Picking one of the crystals that contain boron by its density

The goal is a density of 11.842 g/cm³, within 0.300 g/cm³. The candidates are 15 crystals that contain boron. We calculate them one after the other with MS-PBEl, using VASP 6.6.1.

The table below lists the known mean atomic mass of each candidate.

| candidate | mean atomic mass (u) |
|---|---|
| AgSnBO4 (I-4) | 43 |
| BaPt2B2 (I4/mmm) | 110 |
| BAs (rock salt) | 43 |
| TaW2B6 (R-3m) | 68 |
| NbB2 (P6/mmm) | 38 |
| BAs (wurtzite) | 43 |
| Ta2WB6 (R-3m) | 68 |
| TaNbB2 (P4/mmm) | 74 |
| GaB2Sb3 (Imm2) | 76 |
| GaB2P3 (Imm2) | 31 |
| TaB (rock salt) | 96 |
| NbB (rock salt) | 52 |
| GaB2As3 (Imm2) | 53 |
| TaB2 (P6/mmm) | 68 |
| AgGeBO4 (I-4) | 36 |

We use a trend from earlier results. In crystals that contain boron, a higher mean atomic mass usually comes with a higher density.

The search begins with BAs (wurtzite), which gives 5.136 g/cm³.

The value is below the target. So the next crystal should have a higher mean atomic mass. TaB has 96 u, and it gives 13.285 g/cm³.

The value is above the target. So the next crystal should have a lower mean atomic mass. GaB2Sb3 has 76 u, and it gives 5.889 g/cm³.

After three runs, no crystal was found. The results point to a mean atomic mass from 76 u to 96 u. None of the remaining candidates falls in this window. TaB came closest, at 13.285 g/cm³.